Finding the pressure that gives BaZrN2 (P4/nmm) a target volume per atom

This search looks for the pressure at which BaZrN2 (P4/nmm) reaches a volume per atom of 16.684 Å³, within 0.100 Å³. I ran the calculations with r2SCAN in the unnamed code. I can only run calculations at the following settings: 0, 4, 8, 12 and 16 GPa.

At 8 GPa, the first result was 17.105 Å³. The last value was too high. Because pressure lowers the volume per atom, I chose 16 GPa for the next run, and it gave 16.229 Å³.

From a straight line through the last two runs I expected the target near 11.8 GPa. The run at 12 GPa, the nearest setting, gave 16.641 Å³. The result lies within the tolerance of the target, so no further runs are needed.

Below I list the complete set of runs described so far, ordered as they were made.

| pressure (GPa) | volume per atom (Å³) |
|---|---|
| 8 | 17.105 |
| 16 | 16.229 |
| 12 | 16.641 |